This workflow searches 13 crystals that contain indium for a band gap of 0.97 eV, accepting results within 0.07 eV. Each candidate is calculated in turn with AM05 in VASP 6.6.1. The crystal structures were relaxed beforehand with PBEsol.

The mean atomic mass of each candidate is already known and is listed below.

| candidate | structure | mean atomic mass (u) |
|---|---|---|
| Y3Al2GaIn2N8 | Cm | 46 |
| ScIn4SbAs5N | P3m1 | 85 |
| SrMgInAg | I4/mmm | 84 |
| AlGaIn2O6 | Cm | 42 |
| Ba2In2HgO6 | R-3m | 73 |
| AlGaIn2N4 | P2_1 | 48 |
| ScGaIn2N4 | R-3m | 50 |
| GaInSbAs | P3m1 | 95 |
| InCuSn2O6 | Pmm2 | 51 |
| YScGaInN4 | R3m | 47 |
| GaInAs2 | Pmc2_1 | 84 |
| Al4GaIn3O12 | R3 | 36 |
| In3CuAg | P3m1 | 103 |

The search draws on a trend seen in earlier results for crystals that contain indium, where a higher mean atomic mass mostly comes with a smaller band gap. For the first candidate, AlGaIn2N4, the result is 0.85 eV. The result lies below the target. We therefore move to a lower mean atomic mass and try Y3Al2GaIn2N8 (46 u), which gives 1.26 eV. Too high. The next choice is YScGaInN4, whose mean atomic mass of 47 u is higher, and it yields 0.93 eV. This is the crystal the search was looking for, so it ends here.